A search among crystals that contain lithium for a given elastic constant C33

Calculations with LDA in VASP, one candidate at a time, are to find which of 8 crystals that contain lithium has an elastic constant C33 of 105.5 GPa within 9.0 GPa.

The following table gives, for each candidate, the formation energy obtained in earlier calculations.

```
candidate  structure  formation energy (eV/atom)
Li2ZrMoO6        R-3                       -2.82
LiAuSn2        P-3m1                       -0.34
BaLi5         P6/mmm                        0.03
Li2NbBiO6         R3                       -2.17
Li2TaSbO6         R3                       -2.56
LiBS2           P3m1                       -0.66
LiAlSe2         R-3m                       -1.07
Li3PSe4        I-42m                       -0.75
```

For crystals that contain lithium, earlier results show that a higher formation energy mostly goes with a lower elastic constant C33, and this guides the choice.

The first candidate is Li2TaSbO6, with an elastic constant C33 of 299.8 GPa.

Since the result is too high, LiAuSn2 is taken next, with its higher formation energy of -0.34 eV/atom. It gives 68.4 GPa.

Drawn through the last two results, a straight line meets the target at a formation energy of about -0.70 eV/atom. Nearest among those left is LiBS2, at -0.66 eV/atom. It yields 135.0 GPa.

No untried candidate has a formation energy between -0.66 eV/atom and -0.34 eV/atom, the interval indicated by the results and by the rule guiding the search. The search therefore stops, with the 135.0 GPa of LiBS2 as the nearest result.